To find out at which thickness of a film with (001) faces the mean nearest-neighbour distance of BiPO4 (Cmcm) equals 1.6667 Å within 0.0009 Å, a series of SevenNet-0 runs was made in SevenNet. We only have calculations at 3.6, 7.2, 10.8 and 14.4 Å, so those are the settings to choose from.

We start at 14.4 Å, which gives 1.6854 Å. An extreme setting was tried first. The value there is too high. Only one direction is left open. Setting 7.2 Å is run next. It yields 1.6788 Å. That moved toward the target but fell short, so we continue to 3.6 Å and get 1.6665 Å. It is within the tolerance, so the search is done after three runs.

The table below lists every run from the text above, from first to last.

```
thickness (Å)  mean nearest-neighbour distance (Å)
14.4                                        1.6854
7.2                                         1.6788
3.6                                         1.6665
```